# Finding the pressure that gives LaAlO3 (cubic perovskite) a set change in volume per atom

Goal: a change in volume per atom of -4.67 % ± 0.20 % for LaAlO3 (cubic perovskite), by varying the pressure. Calculations: PBE, GPAW. Runs are possible only at 3, 6, 9 and 12 GPa.

The run at 3 GPa comes out at -1.49 %. With the extreme setting the value is too high, which leaves settings on one side only. 6 GPa comes next and gives -2.88 %. The last two runs, joined by a straight line, point to about 9.9 GPa. At 9 GPa, the closest available, the result is -4.16 %. Going on in the same direction, the run at 12 GPa gives -5.37 %. The search ends without a match. The results for 9 GPa and 12 GPa enclose -4.67 %, yet both miss the tolerance, 9 GPa being closer with -4.16 %. A straight line gives about 10.3 GPa.